Picking out one of the crystals that contain silicon by its mean nearest-neighbour distance

Target: a mean nearest-neighbour distance of 2.4021 Å, within 0.0200 Å, among 11 crystals that contain silicon. Each candidate is calculated separately with PBEsol in VASP.

Each candidate's mean atomic mass is already available. The list:

```
candidate          mean atomic mass (u)
Ta2WMoSi8 (Cmm2)                   72.2
AlSi2S6 (C222)                     30.6
Si2GeN4 (I-42d)                    26.4
Mg3Cd5Si4 (P-43m)                  62.3
BaNa2SiS4 (I-42m)                  42.5
Ti2PtIrSi4 (Pm)                    74.4
VCo3Si4 (R3)                       42.5
Zr3Cu4Si2 (P-62m)                  64.9
ZrHf2WSi4 (Pmm2)                   93.0
BaHg2Si2Se7 (Pc)                   95.6
Si3Ge (R3)                         39.2
```

Past results on crystals that contain silicon point one way. A higher mean atomic mass usually comes with a larger mean nearest-neighbour distance, and that helps decide what to try. First candidate: BaHg2Si2Se7. Its mean nearest-neighbour distance comes out at 2.4232 Å. Too high. Going to a lower mean atomic mass, I picked ZrHf2WSi4 (93.0 u), which gives 2.6231 Å. With ZrHf2WSi4, the result moved off target despite its mean atomic mass. The search goes on. To lower the result, Ti2PtIrSi4 is chosen, whose mean atomic mass is lower (74.4 u). Its value is 2.3950 Å. That matches the target of 2.4021 Å, and the search is done after three runs.